## Which of the sheets that contain sulfur has the wanted minimum direct gap

We look for a crystal among 14 sheets that contain sulfur with a minimum direct gap of 1.540 eV, to within 0.090 eV. Each candidate is calculated separately, using r2SCAN+rVV10 in the unnamed code.

Earlier calculations have already provided the mean nearest-neighbour distance of these candidates. They are listed here.

<table>
<tr><th>candidate</th><th>form</th><th>mean nearest-neighbour distance (Å)</th></tr>
<tr><td>WS2</td><td>turned 180°, S over a hollow</td><td>2.406</td></tr>
<tr><td>HgSO4</td><td>2 layers</td><td>1.596</td></tr>
<tr><td>Li3ScGa2S6</td><td>single layer</td><td>2.340</td></tr>
<tr><td>Zr3SnS8</td><td>3 layers</td><td>2.569</td></tr>
<tr><td>In6Se5S</td><td>2 layers</td><td>2.612</td></tr>
<tr><td>Pt2Sn3S10</td><td>2 layers</td><td>2.466</td></tr>
<tr><td>Pt4SeS3O4</td><td>single layer</td><td>2.205</td></tr>
<tr><td>Ga2Bi2Te2SeS3</td><td>single layer</td><td>2.613</td></tr>
<tr><td>GaIn5S6</td><td>single layer</td><td>2.467</td></tr>
<tr><td>Ga3SeS2</td><td>2 layers</td><td>2.352</td></tr>
<tr><td>AgBP2S6</td><td>3 layers</td><td>2.039</td></tr>
<tr><td>ScGe2SbS5</td><td>single layer</td><td>2.626</td></tr>
<tr><td>HfSn3S8</td><td>3 layers</td><td>2.563</td></tr>
<tr><td>HfS2</td><td>2 layers</td><td>2.543</td></tr>
</table>

For sheets that contain sulfur, earlier results suggest that the minimum direct gap is mostly smaller when the mean nearest-neighbour distance is larger. The choice of candidates follows this trend.

The search begins with ScGe2SbS5, whose minimum direct gap is 0.928 eV.

Too low, so we choose a smaller mean nearest-neighbour distance. The next candidate is WS2 (2.406 Å), which gives 1.964 eV.

A straight line through the last two results puts the target at a mean nearest-neighbour distance of about 2.496 Å. Of the candidates left, GaIn5S6 comes nearest (2.467 Å), and it gives 2.388 eV.

With GaIn5S6, the value moved away from the target instead of toward it. The mean nearest-neighbour distance alone does not decide the outcome, and we continue. Since the value is too high, we pick In6Se5S, whose mean nearest-neighbour distance is larger at 2.612 Å. The calculation gives 1.562 eV.

That settles it after four runs: this crystal is the one we were looking for.